Out of 8 crystals of space group R3m, I wanted one whose band gap came to 2.057 eV within 0.080 eV. I ran TPSS calculations in VASP 6.6.1, one candidate after another. The crystal structures had been relaxed with HSE06 before these calculations. Here is the mean atomic mass for each candidate, which was known beforehand.

```
candidate    mean atomic mass (u)
ZnHg2PbS4                   100.2
Cu4SeC4S3N4                  33.3
ZnHg2PbSe4                  123.7
ZnHg2PbTe4                  148.0
Cu4Se3C4SN4                  39.2
Sc2SeC                       45.2
CuCSN                        30.4
CuSeCN                       42.1
```

I relied on a trend seen in earlier results for crystals of space group R3m: a higher mean atomic mass mostly came with a smaller band gap.

My first pick was Cu4SeC4S3N4, with a result of 2.324 eV. Too high, so I moved to a higher mean atomic mass and tried Sc2SeC, whose mean atomic mass is 45.2 u. The result was 0.792 eV. The last two points, on a straight line, pointed to a mean atomic mass of about 35.4 u. Among the remaining crystals, Cu4Se3C4SN4 with 39.2 u was closest. It gave 2.126 eV. That matched the target of 2.057 eV within the tolerance, which made this crystal the answer.